**Finding the biaxial strain in the (001) plane that gives WSeS (Cm) a desired mean nearest-neighbour distance**

At which biaxial strain in the (001) plane does the mean nearest-neighbour distance of WSeS (Cm) come to 2.445 Å, within 0.001 Å? We settle this by calculations with GFN1-xTB in tblite. Calculations are available only at the following settings: -2, -1, 0, +1 and +2 %.

The search opens with a run at +2 %, which gives 2.463 Å.

With the result too high, we can rely on a simple physical fact: stretching a crystal usually moves its atoms apart. The setting that this suggests next is +1 %, and it gives 2.456 Å.

From a linear estimate based on the last two runs, the target should be reached near −0.6 %. The closest setting we can use is −1 %, and it yields 2.443 Å.

The runs at −1 % and +1 % fall on either side of the target. A run at 0 %, between the two, gives 2.449 Å.

Between −1 % and 0 % the result passes through 2.445 Å, but no available setting lies close enough to it. The best we can offer is −1 %, which gives 2.443 Å. If the results change linearly between the two settings, the target would be met at about −0.7 %.